This entry records the search for the biaxial strain in the (111) plane at which the maximum zone-centre phonon frequency without LO shift of Ni3Si (Cu3Au type) reaches 313.25 cm⁻¹, within 0.70 cm⁻¹. Each run is a PET-OMat-S calculation performed in UPET. Calculations are available only at the following settings: 0, +1.2, +2.4 and +3.6 %.

A first calculation at +3.6 % returns 304.65 cm⁻¹. At the extreme setting used first, the value was too low. This leaves only the settings on one side to be tried. The run at +1.2 % gives 313.53 cm⁻¹. The result is within the tolerance, so no further run is needed. In total, two runs were made.